**Candidates for a given net spin moment per atom among crystals that contain palladium**

Among 12 crystals that contain palladium, a crystal with a net spin moment per atom of 1.52 μB, within 0.06 μB, is sought. Candidates are calculated one after the other with LDA in FLEUR. All calculations were performed on structures previously relaxed with PBEsol. Earlier calculations provide the density of states near the Fermi level of every candidate, as shown below.

```
candidate   structure  DOS within 0.2 eV of the Fermi level (states/eV per atom)
Mn2Ni4PdPt       Pmmm                                                      1.189
MnFeCoPd         Pmmm                                                      1.046
Nd2PdO4        I4/mmm                                                      2.806
MnCoNi3Pd3      P-4m2                                                      1.161
MnCoCu3Pd3      P-4m2                                                      1.147
CoPd5            C2/m                                                      1.393
Co3PdB2          Fmm2                                                      1.198
Fe5Co4Pd       P4/mmm                                                      0.855
FeNiPdPt         P2/m                                                      1.139
MnFeCo3Pd3       P2/m                                                      1.096
MnFe2Ni2Pd         Cm                                                      1.080
MnFe3CoPd3      P-4m2                                                      0.866
```

Earlier results for crystals that contain palladium show that those with a higher density of states near the Fermi level mostly have a smaller net spin moment per atom. This trend is used to guide the choice of candidates.

A first calculation was made for Fe5Co4Pd, giving 2.04 μB.

Since the result was too high, CoPd5 was chosen next for its higher density of states near the Fermi level of 1.393 states/eV per atom. A value of 0.59 μB was obtained.

A linear estimate from the last two results places the target near a density of states near the Fermi level of 1.048 states/eV per atom. The closest remaining candidate is MnFeCoPd, at 1.046 states/eV per atom, for which 2.10 μB was obtained.

According to a straight line through the last two results, a density of states near the Fermi level of about 1.179 states/eV per atom is needed. The nearest remaining candidate, Mn2Ni4PdPt (1.189 states/eV per atom), gave 1.05 μB.

Drawing a straight line through the last two results gives a density of states near the Fermi level of about 1.125 states/eV per atom for the target. Among those left, FeNiPdPt (1.139 states/eV per atom) is nearest, and it yielded 1.06 μB.

The value is too low. The search moves to a lower density of states near the Fermi level. For MnFe2Ni2Pd, with 1.080 states/eV per atom, the result is 1.56 μB.

The target of 1.52 μB is met by this crystal, so the search is ended here.